# Target density for BaSnO3 (cubic perovskite): a search over strain along [001] under uniaxial stress

At which strain along [001] under uniaxial stress does the density of BaSnO3 (cubic perovskite) reach 6.900 g/cm³, within 0.006 g/cm³? I answer this with MS-B86bl calculations in VASP. Available settings: -1, 0, +1 and +2 %. Calculations at other settings are not possible.

Run one, at -1 %: 7.020 g/cm³.

My current result is too high, and stretching a crystal usually lowers its density. I therefore chose +1 % and obtained 6.942 g/cm³.

Drawing a straight line through the last two results puts the target near +2.1 %. At +2 %, the nearest setting, I obtain 6.902 g/cm³.

This result lies within the tolerance of the target, and I stop after three runs.

The table below lists every run described above, in the order I made them.

| strain (%) | density (g/cm³) |
|---|---|
| -1 | 7.020 |
| 1 | 6.942 |
| 2 | 6.902 |